# Screening of crystals that contain thallium for minimum direct gap

Which of 8 crystals that contain thallium has a minimum direct gap of 4.568 eV, to within 0.100 eV? To answer this, the minimum direct gap is calculated for individual candidates in turn, using HSE06 in VASP. The crystal structures used here had previously been relaxed with PBEsol. The mean atomic mass of each candidate is already known and is listed below.

```
candidate           mean atomic mass (u)
Tl2SnSe3 (P-1)                     127.4
Cs2ScTlCl6 (Fm-3m)                  72.8
Tl2ICl (Amm2)                      142.8
KAl2TlF8 (Cmmm)                     37.5
Rb2ScTlCl6 (Fm-3m)                  63.3
CsTlP2S6 (Imm2)                     59.2
Tl4Au6S5 (P31m)                    144.0
InTlI2 (P4/mmm)                    143.2
```

Earlier results for crystals that contain thallium show that those with a higher mean atomic mass mostly have a smaller minimum direct gap. This guides the choice of the next candidate.

A first calculation, for Tl4Au6S5, gives 1.531 eV. Since the result falls short of the target, the next candidate should have a lower mean atomic mass. This is Cs2ScTlCl6 (72.8 u), which gives 4.546 eV. Cs2ScTlCl6 meets the target with 4.546 eV, after two runs.